I want the mean nearest-neighbour distance of NaCoO2 (R-3m) to come to 2.027 Å, within 0.001 Å, and I search for the strain along [0001] under uniaxial stress that achieves this with PET-MAD-S 1.6 calculations in UPET. You can choose among -4.5, -3, -1.5 and 0 %, since these are the settings at which runs can be done.

At −4.5 %, the first result is 2.013 Å.
The current result is too low. I use the fact that stretching a crystal usually moves its atoms apart to choose the side, and run −3 %. The result is 2.017 Å.
A straight line through the last two runs reaches the target at about +0.8 %. The nearest setting available is 0 %, and it gives 2.027 Å.
The result lies within the tolerance, so I am done after three runs.